Finding the share of As replaced by C that gives Ga3InSbAs3 (Cm) its target lattice parameter b

The question for Ga3InSbAs3 (Cm) is at which share of As replaced by C its lattice parameter b reaches 4.112 Å, within 0.007 Å. We are answering it with PBEsol calculations in the unnamed plane-wave code. For now, the set of settings we can run is limited to 0, 5.56, 8.33 and 16.67 %.

The first run, at 0 %, gives 4.161 Å. A value that is too high from the very end of the range narrows things down to one side. Our next run therefore used 8.33 %, and it returned 4.088 Å. A linear estimate from the last two runs points to about 5.6 %. The nearest available setting is 5.56 %, and it gives 4.114 Å. With that inside the tolerance, we can stop. The search used three runs altogether.